Find the strain along [1-100] under uniaxial stress at which Ga4TeSe3 (P6_3mc) has a band gap of 0.81 eV, within 0.01 eV. The runs use r2SCAN+D4 in VASP 6.6.1. Before these calculations, the crystal structures were relaxed with rev-vdW-DF2. We may compute the crystal at 0, +0.5, +1 and +1.5 % and at no other setting.

At 0 %, the first run gives 0.87 eV.

Too high already at the end setting: this leaves only the settings on one side. Trying +0.5 % next gives 0.83 eV.

The last step pointed the right way but stopped short. At +1 %, further on, the result is 0.78 eV.

Neither +0.5 % nor +1 % is within the tolerance, although 0.81 eV lies between their results. Of the two, +0.5 % is closer, with 0.83 eV. Straight-line interpolation puts the target at about +0.70 %.